At which biaxial strain in the (001) plane does the Fermi velocity of ZrN (rock salt) reach 10.152 ×10⁵ m/s, within 0.008 ×10⁵ m/s? This was determined with PBE calculations in VASP. Runs are restricted to -3, -2, -1 and 0 %.

At 0 %, the initial value is 10.057 ×10⁵ m/s. Here the opening run sat at a limit of the range and came out too low. The search therefore turns to the remaining side, where -2 % gives 10.155 ×10⁵ m/s.

Since this is within the tolerance, no further runs are needed, and the search is complete after two runs. By interpolation, the setting that gives exactly 10.152 ×10⁵ m/s is close to -1.94 %.